# Selecting from films with (100) faces by minimum direct gap

This search covers 12 films with (100) faces, and the aim is a minimum direct gap of 4.519 eV within 0.100 eV. Candidates are calculated one by one with LDA in GPAW. Each candidate's mean nearest-neighbour distance, known from earlier calculations, appears in the following table.

```json
[
  {"candidate": "HfSnO4(100)", "crystal structure": "Cmmm", "film": "13.4 Å", "mean nearest-neighbour distance (Å)": 2.00},
  {"candidate": "Li2Bi2Se3S(100)", "crystal structure": "Imm2", "film": "11.2 Å", "mean nearest-neighbour distance (Å)": 2.63},
  {"candidate": "ZnHg4Te5(100)", "crystal structure": "Imm2", "film": "4.5 Å", "mean nearest-neighbour distance (Å)": 2.64},
  {"candidate": "Al3As2P(100)", "crystal structure": "I-4m2", "film": "5.9 Å", "mean nearest-neighbour distance (Å)": 2.38},
  {"candidate": "CuBiSeO(100)", "crystal structure": "P4/nmm", "film": "3.9 Å", "mean nearest-neighbour distance (Å)": 2.20},
  {"candidate": "BeGaAgS3(100)", "crystal structure": "P-1", "film": "14.6 Å", "mean nearest-neighbour distance (Å)": 2.17},
  {"candidate": "MgZnF4(100)", "crystal structure": "Cmmm", "film": "9.7 Å", "mean nearest-neighbour distance (Å)": 1.94},
  {"candidate": "HfO2(100)", "crystal structure": "P4_2/nmc", "film": "5.3 Å", "mean nearest-neighbour distance (Å)": 2.07},
  {"candidate": "BaCuTeF(100)", "crystal structure": "P4/nmm", "film": "6.5 Å", "mean nearest-neighbour distance (Å)": 2.52},
  {"candidate": "GeO2(100)", "crystal structure": "rutile", "film": "8.8 Å", "mean nearest-neighbour distance (Å)": 1.85},
  {"candidate": "ZrO2(100)", "crystal structure": "P4_2/nmc", "film": "3.6 Å", "mean nearest-neighbour distance (Å)": 1.96},
  {"candidate": "Ga3Sb2As(100)", "crystal structure": "I-4m2", "film": "4.2 Å", "mean nearest-neighbour distance (Å)": 2.49}
]
```

In earlier results for films with (100) faces, the minimum direct gap is mostly smaller where the mean nearest-neighbour distance is larger. This is used to choose the next candidate.

For ZnHg4Te5(100), the first candidate, the minimum direct gap comes out as 1.442 eV. Too low. Next comes MgZnF4(100), whose mean nearest-neighbour distance is smaller, at 1.94 Å, and its result is 4.460 eV. Thus the crystal being looked for is found after two runs.